**Which pressure gives Al2PN (P-6m2) the volume per atom I want**

The question here is which pressure gives Al2PN (P-6m2) a volume per atom of 14.957 Å³, within 0.070 Å³. I calculated it with PBE+D3(BJ) in GPAW 26.7.0. Runs are possible at 0, 2, 4 and 6 GPa and at no other settings.

I began with 4 GPa and got 15.108 Å³. The result so far is too high. Since pressure lowers the volume per atom, I moved to 6 GPa, which gives 14.781 Å³. I stopped here without a setting that works. The neighbours 4 GPa and 6 GPa give results on either side of 14.957 Å³, and neither falls within the tolerance. 4 GPa comes closest with 15.108 Å³. Interpolating linearly between them gives about 4.9 GPa.